**Solving for the pressure at which MgS (rock salt) reaches a target minimum direct gap**

The pressure is varied for MgS (rock salt). The aim is a minimum direct gap of 3.845 eV, with a tolerance of 0.100 eV. Quantum ESPRESSO computes each run with PW91. We can run the calculation at 0, 5, 10 and 15 GPa, and at no other setting.

At 0 GPa, the first run yields 3.598 eV. An extreme setting was tried first. The value there is too low. Only one direction is left open. Setting 5 GPa is run next. It yields 4.076 eV. The target 3.845 eV lies between the results for 0 GPa and 5 GPa. No setting exists between these two. Neither result is within the tolerance. The best available is 5 GPa, giving 4.076 eV. A line through both results meets the target at roughly 2.6 GPa.